The aim is a Debye temperature of 531.8 K (within 20.0 K) among 14 crystals that contain lutetium. PBEsol calculations in GPAW treat one candidate at a time.

The table below lists the volume per atom of each candidate, known from earlier calculations.

| candidate | structure | volume per atom (Å³) |
|---|---|---|
| Lu2Si2O7 | Fd-3m | 9.8 |
| Lu2Zr2O7 | Fd-3m | 12.6 |
| LuGa3 | Cu3Au type | 17.8 |
| LuYOs4Si4 | Cmmm | 16.2 |
| LuCdSn | half-Heusler | 25.4 |
| LuScIn2N4 | P2/m | 12.3 |
| LuMg3Sc2 | P-3m1 | 23.3 |
| Lu2HfB6 | R-3m | 10.5 |
| LaLuO3 | P3m1 | 14.3 |
| LuAu | CsCl type | 21.1 |
| Lu2ZnS4 | spinel | 21.8 |
| LuYP2O8 | I-4m2 | 11.7 |
| LuIn2Si | P4/mmm | 20.8 |
| Lu2Mg3Sc | P-3m1 | 24.1 |

Guided by earlier results for crystals that contain lutetium, in which a larger volume per atom mostly accompanies a lower Debye temperature, the search picks candidates accordingly.

We begin with Lu2Mg3Sc, obtaining 255.7 K. Next is LuYOs4Si4, whose volume per atom of 16.2 Å³ is smaller. Its result is 359.1 K. A smaller volume per atom is needed, and Lu2HfB6 (10.5 Å³) is calculated next, returning 669.8 K. A straight line through the last two results puts the target at a volume per atom of about 13.0 Å³. Closest among those left is Lu2Zr2O7 (12.6 Å³), which gives 493.6 K. Linear estimation from the latest pair suggests a volume per atom near 12.1 Å³, so LuScIn2N4 (12.3 Å³) is next, yielding 503.3 K. Since the value is too low, LuYP2O8 is tried next, having a smaller volume per atom of 11.7 Å³. It yields 520.3 K. The result matches the target of 531.8 K, so this crystal is the one sought.